# Which of the crystals that contain germanium has the wanted mean nearest-neighbour distance

Among 10 crystals that contain germanium, we look for one whose mean nearest-neighbour distance is 2.650 Å, allowing 0.030 Å. Each candidate's mean nearest-neighbour distance is calculated in turn using PBE in SIESTA. For each candidate, the mean atomic mass is known in advance, as the following table shows.

| candidate | structure | mean atomic mass (u) |
|---|---|---|
| TiSiGe | C2/c | 49.5 |
| Nb6GaGe | Pm-3 | 87.5 |
| Si3Ge3N8 | P-6 | 29.6 |
| Zr2Ge3Pb4C3 | P3m1 | 105.4 |
| Si5Ge4PbC2 | Cm | 55.2 |
| BaNi2GeSn | I4mm | 89.2 |
| Si6GePb3 | R3m | 86.3 |
| Si3Ge | P3m1 | 39.2 |
| Si3GeSn2 | Cm | 65.7 |
| Hf2Si2GeSnN8 | Pm | 51.2 |

To decide which candidate to try, we rely on earlier results for crystals that contain germanium, in which those with a higher mean atomic mass mostly also have a larger mean nearest-neighbour distance.

The search starts with TiSiGe, for which the result is 2.599 Å. Since the result is below the target, we turn to a crystal with a higher mean atomic mass, namely Si5Ge4PbC2 (55.2 u). It gives 2.164 Å. The result for Si5Ge4PbC2 moved away from the target, against the rule of thumb, so the mean atomic mass is not all that counts. The search continues nonetheless. Since the result is below the target, we turn to a crystal with a higher mean atomic mass, namely Nb6GaGe (87.5 u). It gives 2.658 Å. The search is thus finished after three runs, since this crystal is the one we set out to find.